We seek the share of Te replaced by S at which In2TeC (R3m) has a volume per atom of 25.443 Å³, to within 0.200 Å³. The answer comes from PBE calculations run in GPAW. The accessible settings are limited to 0, 33.3, 66.7 and 100 %.

The first setting tried is 33.3 %. It gives 24.375 Å³. The target lies above this value. A second run at 100 % is needed to see which way the value moves. It returns 21.397 Å³. A linear estimate from the last two results points to about 9 %. The closest setting that can be used is 0 %. It yields 25.435 Å³. This lies within the tolerance of the target, and the search ends.